Which of 10 crystals that contain zirconium has a maximum zone-centre phonon frequency without LO shift of 463.31 cm⁻¹, within 20.00 cm⁻¹? We calculate the maximum zone-centre phonon frequency without LO shift for one candidate at a time, with revPBE in SIESTA. We already know the mean nearest-neighbour distance of every candidate from earlier calculations. Here they are.

| candidate | mean nearest-neighbour distance (Å) |
|---|---|
| ZrHf3O8 (P-43m) | 2.112 |
| Zr4HfN5 (I4/m) | 2.285 |
| ZrHfN2 (P4/mmm) | 2.297 |
| ZrSiO4 (Cmmm) | 1.879 |
| Zr2HfO6 (C2) | 1.966 |
| ZrZnCu2S4 (I-4) | 2.382 |
| Ba2ZrSnO6 (P4/mmm) | 2.290 |
| ZrN (rock salt) | 2.309 |
| ZrIr3 (Cu3Au type) | 2.821 |
| Ca2ZrSnO6 (P4/mmm) | 2.227 |

The choice follows a trend from earlier results for crystals that contain zirconium: a larger mean nearest-neighbour distance mostly comes with a lower maximum zone-centre phonon frequency without LO shift.

1. Ba2ZrSnO6 goes first. It gives 667.86 cm⁻¹.
2. We need a lower value, so we move to a larger mean nearest-neighbour distance. ZrZnCu2S4 has 2.382 Å and gives 350.36 cm⁻¹.
3. A straight line through the two latest results points to a mean nearest-neighbour distance near 2.349 Å. The remaining candidate closest to this is ZrN (2.309 Å). The calculation yields 472.23 cm⁻¹.

This is the crystal we are looking for, so the search ends.